Worked solution: matching the density of KF (rock salt) by choice of biaxial strain in the (001) plane

Here I determine the biaxial strain in the (001) plane at which KF (rock salt) reaches a density of 2.50 g/cm³, within 0.01 g/cm³, by calculation with PBEsol in Quantum ESPRESSO 7.5. The settings available to me are -1.5, 0, +1.5 and +3 %, and nothing in between.

Starting at 0 %, I get 2.60 g/cm³. +1.5 % is the next setting I try, because the value is too high and stretching a crystal usually lowers its density. It yields 2.54 g/cm³. A straight line through the last two runs reaches the target at about +2.5 %. The nearest available setting is +3 %, which gives 2.48 g/cm³. The target of 2.50 g/cm³ lies between the results for +1.5 % and +3 %, which are neighbouring settings, but neither result is within the tolerance. The closest is +3 %, with 2.48 g/cm³. A straight line between the two results reaches the target at about +2.5 %.